**Screening of crystals that contain sulfur by band gap**

Among 10 crystals that contain sulfur, the one with a band gap of 3.75 eV, within 0.07 eV, was sought. The band gap was calculated for one candidate at a time with PBEsol0 in the unnamed code. The geometries were taken from an earlier relaxation with PBE. The mean atomic mass of each candidate is already known and is listed below.

```
candidate,structure,mean atomic mass (u)
Zn3CdS4,P3m1,54.6
ZnPb2Se2S,I-4m2,111.6
ZnCd2Se2S,I-4m2,80.0
KBiS2,R-3m,78.0
ZnPb3Se3S,R3m,119.5
Na4SiGeS5O,Cm,30.7
Mg3ZnSe3S,R3m,50.9
ZnS,P6_3mc,48.7
Mg2ZnSe2S,I-4m2,50.7
ZnBe3Se3S,R3m,45.2
```

The selection was guided by earlier results for crystals that contain sulfur, in which a higher mean atomic mass is mostly accompanied by a smaller band gap.

First, Na4SiGeS5O was calculated, yielding a band gap of 3.95 eV. A crystal with a higher mean atomic mass was needed after this high value, and ZnBe3Se3S, at 45.2 u, was calculated, giving 4.08 eV. The result for ZnBe3Se3S moved away from the target, contrary to the rule of thumb, so the mean atomic mass does not alone determine the outcome. The search was continued. As the value exceeded the target, Zn3CdS4, whose mean atomic mass is higher at 54.6 u, was calculated next and gave 3.19 eV. A straight line through the last two results indicates a mean atomic mass near 48.7 u. Among those left, ZnS (48.7 u) is nearest and gave 3.79 eV. The search was accordingly concluded, this crystal being the one that was looked for.